This search covers 9 crystals of two elements. The target is an effective hole mass of 0.328 mₑ, with a tolerance of 0.040 mₑ, and I calculate the candidates singly with rev-vdW-DF2 in VASP 6.6.1.

I start from earlier calculations, which give the band gap for every candidate:

```
candidate	structure	band gap (eV)
AlSe	C2/m	1.3
GaTe	C2/m	0.7
As2Se3	C2/m	0.5
B2Te3	R-3c	0.3
HgS	Pnma	1.3
MgCl2	CdI2 type	5.4
SbI3	R-3	2.0
AlSe	P6_3/mmc	1.1
Sn3O4	P2_1/c	2.0
```

Among crystals of two elements, earlier results show that a larger band gap mostly goes with a larger effective hole mass. I let this guide which candidate to try.

I started with Sn3O4. Its effective hole mass comes out as 2.755 mₑ.

Since the result is too high, I moved to B2Te3, whose band gap is smaller at 0.3 eV. The result is 0.340 mₑ.

This crystal is the one that matches the target of 0.328 mₑ, so the search is complete.